# Finding the strain along [010] under uniaxial stress that gives IrWO4 (Cmmm) the volume per atom we want

We want to find the strain along [010] under uniaxial stress at which IrWO4 (Cmmm) has a volume per atom of 10.63 Å³, give or take 0.01 Å³. To get there, we run LDA in Quantum ESPRESSO. The runs are limited to -2.4, -1.6, -0.8 and 0 %, with nothing in between.

First try: 0 %, which gives 10.72 Å³.
We know that stretching a crystal usually gives it more volume. With the current value too high, the sensible next step is −0.8 %, and that gives 10.68 Å³.
A straight line through the last two runs hits the target at about −1.80 %. The nearest setting we can use is −1.6 %, which gives 10.63 Å³.
That does it: at −1.6 % we get 10.63 Å³, which meets the target of 10.63 Å³ after three runs.